Among 9 crystals that contain calcium, one with a minimum direct gap of 5.4 eV within 0.2 eV is sought. The calculations use HSE06@PBE in GPAW, one candidate at a time. Relaxation of the structures had been done with PBE+D3(BJ) before this step. The table gives the known mean atomic mass of every candidate.

| candidate | structure | mean atomic mass (u) |
|---|---|---|
| CaPb2I6 | P3m1 | 135 |
| CaGeF4 | P4/nmm | 31 |
| CaPbF4 | P4/nmm | 54 |
| CaAsTe3 | R-3 | 100 |
| CaMgCl4 | P2/m | 34 |
| Cs2CaH2Cl2 | P4/mmm | 54 |
| CaBiS2F | P4/nmm | 66 |
| CaSe2 | I4/mmm | 66 |
| CaSnF4 | P4/nmm | 39 |

For crystals that contain calcium, earlier results indicate that minimum direct gap mostly falls where mean atomic mass is higher. The search uses this to pick candidates. The first candidate is CaMgCl4, with a minimum direct gap of 6.4 eV. Since the result is above the target, CaPbF4 is chosen next for its higher mean atomic mass of 54 u. Its result is 5.4 eV. Being within the tolerance, this crystal concludes the search.